The task is to find, among 13 crystals of three elements, a crystal whose formation energy is -2.639 eV/atom. A deviation of 0.090 eV/atom is allowed. The calculations use HSE06 in the unnamed code, one crystal after another. Earlier calculations give the mean nearest-neighbour distance of each candidate. They are listed below.

| candidate | mean nearest-neighbour distance (Å) |
|---|---|
| NiCu4Sn (C2) | 2.576 |
| Nb6CoRh (Pm-3) | 2.607 |
| Mg2NbO3 (P-3m1) | 2.091 |
| TiPd3Si8 (Pm-3m) | 2.507 |
| Ti2VC3 (P-3m1) | 2.108 |
| NbInO4 (P2/c) | 1.946 |
| ZnHg3Te4 (P-43m) | 2.739 |
| CaWO4 (I4_1/a) | 1.893 |
| MnAlCu2 (Heusler) | 2.604 |
| InMoO4 (Cmmm) | 1.967 |
| NiPdGe2 (Pmc2_1) | 2.397 |
| TaWGe (P4/nmm) | 2.632 |
| NbWMo2 (F-43m) | 2.750 |

To choose, we look at earlier results for crystals of three elements. There, a higher formation energy mostly goes with a larger mean nearest-neighbour distance. The first candidate is NiPdGe2. Its formation energy comes out as -0.447 eV/atom. The value is above the target. The next candidate should have a smaller mean nearest-neighbour distance. We take CaWO4, whose mean nearest-neighbour distance is 1.893 Å. The result is -2.667 eV/atom. So this is the crystal we wanted. The search took two runs.